# Shear modulus across crystals of four elements: search for a target value

Sought here is a crystal among 10 crystals of four elements with a shear modulus of 26 GPa, within 3 GPa. Values come from PET-OMat-S in UPET, one candidate at a time.

Earlier calculations give the volume per atom of each candidate:

```
candidate,structure,volume per atom (Å³)
NiAgSe2S2,P2/m,19.326
ZrFePdSi2,I-4m2,14.829
TaAl6Cu2Mo2,Cm,14.980
LaYRh2As2,Imm2,21.296
Ce4MnFe3Si4,P-4m2,18.215
ScAl2In3N6,P2/m,11.356
Nb3Co6PtW3,Cm,13.744
PtGeTeSe,P4/mmm,21.666
Li6VBr2Cl6,Fm-3m,19.559
Li4In2CoCu,R3m,15.302
```

For crystals of four elements, a larger volume per atom has mostly gone with a lower shear modulus in earlier results. The choice is guided by that.

With NiAgSe2S2 as the starting point, the result is 15 GPa. Since the result falls short of the target, Ce4MnFe3Si4 follows, with a smaller volume per atom of 18.215 Å³, and yields 28 GPa. That matches the target of 26 GPa, so this is the crystal the search was looking for. Total: two runs.